The question for Mo2SeS3 (single layer) is at which biaxial strain in its plane its minimum direct gap reaches 1.744 eV, within 0.008 eV. We answer it with revPBE calculations in PySCF. We did not relax the structures with the same method. They had been relaxed with PBEsol before these calculations. Only the settings -1, -0.5, 0, +0.5 and +1 % are available for runs.

At +1 %, the starting point, the result is 1.647 eV. The first run already used the setting at the end of the range, and its value came out too low. Only settings on one side remain, so the next run used 0 %, which gave 1.747 eV. The value is within the tolerance, and we stopped the search at this point, after two runs in total. Interpolated between the calculated points, the value 1.744 eV is reached at roughly +0.030 %.